The aim is to find the strain along [110] under uniaxial stress that brings the density of B2AsN (P-4m2) to 4.744 g/cm³, with a tolerance of 0.009 g/cm³. Runs were done with revTPSS in VASP. Runs can only be performed at the following settings: -3, -1.5, 0, +1.5 and +3 %.

The first run, at 0 %, gives 4.806 g/cm³.

The value so far is too high. Since stretching a crystal usually lowers its density, the next run uses +3 %, which gives 4.721 g/cm³.

A straight line through the last two runs reaches the target at about +2.2 %. The nearest available setting is +1.5 %, which gives 4.764 g/cm³.

No setting was found that meets the tolerance. The target of 4.744 g/cm³ lies between the results for the neighbouring settings +1.5 % and +3 %, but neither result falls within tolerance. The closest is +1.5 %, with 4.764 g/cm³. A straight line between the two results reaches the target at about +2.2 %.

The runs are summarized in the following table, in chronological order.

```
strain (%),density (g/cm³)
0,4.806
3,4.721
1.5,4.764
```